We look for the thickness of a film with (001) faces at which SiO2 (P4_32_12) has a minimum direct gap of 3.670 eV. A result within 0.020 eV of this counts as a match. All runs use LDA in VASP. Only the following settings are open to us for calculations: 5.2, 8.6, 12 and 15.5 Å. Any answer must come from one of these.

Our first calculation is at 15.5 Å, and the result is 3.796 eV.

With 12 Å, the next run gives 3.751 eV. We chose this setting because the first run, made at one end of the range, gave a value that was too high, which leaves only the settings on one side.

We moved in the right direction, but not far enough. So we go on to 8.6 Å and get 3.663 eV.

That result lies within the tolerance, and we can stop here. The search took three runs.

The following table gathers the runs we have just walked through, from first to last.

```
thickness (Å)  minimum direct gap (eV)
15.5                             3.796
12                               3.751
8.6                              3.663
```